This search runs through 12 crystals that contain lutetium to find a minimum direct gap of 3.96 eV, allowing 0.10 eV. Calculations with PBEsol in FLEUR are done for one crystal at a time. The geometries come from an earlier relaxation with PBE. Known values of mean atomic mass for the candidates are listed below.

```
candidate   structure  mean atomic mass (u)
LaLuF6           P2/m                 53.48
La2LuYO6         P3m1                 63.77
LuY2ClO4       P4/mmm                 56.53
LuAgO2           R-3m                 78.71
Cs2NaLuCl6      Fm-3m                 67.65
LuYO3            P3m1                 62.37
LuTlO2           R-3m                102.84
LuGaO3       P6_3/mmc                 58.54
KLuS2            R-3m                 69.55
Lu2ScInN4         R3m                 70.72
Rb2LaLuS4        C2/m                 76.63
LaLuO3         P2_1/m                 72.38
```

In earlier results for crystals that contain lutetium, the mean atomic mass and the minimum direct gap mostly move in opposite directions: a higher mean atomic mass comes with a smaller minimum direct gap. The search uses this.

The first candidate is KLuS2. Its minimum direct gap comes out as 3.08 eV. This is too low, so a crystal with a lower mean atomic mass is next: LuYO3, with 62.37 u. It gives 3.93 eV. The result matches the target of 3.96 eV within the tolerance. This crystal is the one looked for.